**Tuning NbN (WC type) to a chosen uniaxial stress by varying the strain along [11-20] under uniaxial stress**

Using VASP with LDA, we search for the strain along [11-20] under uniaxial stress at which NbN (WC type) has a uniaxial stress of 5.83 GPa, to within 1.00 GPa. Runs can be done at -2, -1, +1 and +2 %, but not at any setting in between or beyond.

The search begins at -2 %, with a result of -11.35 GPa. The value we have is too low, and we know that more stretching needs more tensile stress. That points us to +1 %. This run gives 5.36 GPa. This result is close enough, so no further runs are needed.